## MnFe2Co (P2/m): lattice parameter a against share of Fe replaced by Ni

The share of Fe replaced by Ni giving MnFe2Co (P2/m) a lattice parameter a of 2.4677 Å (within 0.0010 Å) is sought. Each run uses PBE in the unnamed plane-wave code. Runs are available only at 0, 6.25, 12.5 and 25 %.

Initial setting 6.25 %, result 2.4630 Å.

To see which way to go from a value that is too low, run at 25 %. It gives 2.4880 Å.

A line through the last two results gives about 9.8 %. Nearest setting is 12.5 %, result 2.4674 Å.

The result is close enough to 2.4677 Å. Search ends.